This section determines the strain along [100] under uniaxial stress for which ThGeO4 (I4_1/amd) attains a mean nearest-neighbour distance of 1.872 Å, to within 0.001 Å, using SevenNet-0 calculations in SevenNet. Runs can be carried out only at -3, -2, -1 and 0 %, so the answer has to be found among these settings.

Starting at -3 %, the calculation returns 1.860 Å. So far the value is too low. Since stretching a crystal usually moves its atoms apart, the next setting should lie on the side that corrects this, and -2 % was chosen. It gave 1.866 Å. The last two runs define a straight line that crosses the target at about -1.0 %. Of the available settings, -1 % is closest, and it yields 1.871 Å. With this result the target of 1.872 Å is met within the tolerance, and the search ends.